At which biaxial strain in the (0001) plane does the density of Zr2Hf3N5 (R-3m) reach 11.170 g/cm³, within 0.010 g/cm³? Calculations with MACE-MPA-0 in MACE answer this. Runs are possible only at -2.25, -1.5, -0.75 and 0 %.

A first run at 0 % yields 11.000 g/cm³. With the value too low, the search moves toward -0.75 % because stretching a crystal usually lowers its density. That run gives 11.084 g/cm³. Drawing a straight line through the last two runs puts the target at about -1.52 %. The run at -1.5 %, nearest to it, gives 11.168 g/cm³. The tolerance is met, which completes the search after three runs.